The problem is to find which of 10 crystals of space group P3m1 that contain sulfur has a band gap of 2.5 eV, within 0.1 eV. The band gap is calculated with r2SCAN in VASP, for one candidate at a time. For each candidate, the formation energy has already been calculated. The table gives these values.

```
candidate    formation energy (eV/atom)
MgHg3Te2S2                      −0.4889
Zn5Hg3SeS7                      −0.6405
Cd4Se3S                         −0.7584
Mg3HgTe2S2                      −1.0239
Zn6SeS5                         −0.9509
Hg6SeS5                         −0.1962
Zn2Cd4Se3S3                     −0.7821
Cd6SeS5                         −0.7863
Cd5HgTe3S3                      −0.5374
YAgS2                           −1.5743
```

The choice is guided by a tendency seen in earlier results for crystals of space group P3m1 that contain sulfur: a higher formation energy mostly goes with a smaller band gap. The first calculation, for Cd4Se3S, yields a band gap of 1.1 eV. Since the value is too low, the next candidate should have a lower formation energy. We choose YAgS2 (−1.5743 eV/atom), which gives 2.5 eV. This crystal is therefore the one sought, and the search ends here.